**Search among crystals of space group I-42m for a given maximum zone-centre phonon frequency without LO shift**

Target: a maximum zone-centre phonon frequency without LO shift of 390.65 cm⁻¹ within 10.00 cm⁻¹. Candidates: 12 crystals of space group I-42m. Calculations: PBEsol, VASP 6.6.1, one at a time.

Values of bulk modulus from earlier calculations are as follows.

```
candidate	bulk modulus (GPa)
LiAg2PS4	51
CaAg2GeO4	95
Li2CdSnS4	41
BeAg2SnS4	70
BeAg2PbS4	66
BaSrHf2O6	163
Rb2AlInSe4	23
Be2InCuS4	86
Al4AsP3	83
BeAg2GeS4	74
Ga4SbAs3	64
Zn2AlCuS4	84
```

Among crystals of space group I-42m, a higher bulk modulus has mostly gone with a higher maximum zone-centre phonon frequency without LO shift in earlier results. The choice of candidate follows this trend.

Run 1, BeAg2SnS4: 555.92 cm⁻¹. The result exceeds the target. Next: Li2CdSnS4, whose bulk modulus is lower (41 GPa). Result: 386.73 cm⁻¹. The result matches the target 390.65 cm⁻¹, so this is the crystal looked for. The search stops after two runs.